The aim was to find the share of Al replaced by Sc at which the mean nearest-neighbour distance of Al4GaInN6 (Cm) reached 1.96 Å, within 0.01 Å. This was done with PBEsol calculations in VASP 6.6.1. Runs could be performed only at 0, 25, 50, 75 and 100 %.

Starting at 75 %, the first result was 2.00 Å. The value lay above the target, but one run did not indicate the direction of change. A second run at 50 % gave 1.96 Å. This was within the tolerance, and the search ended there.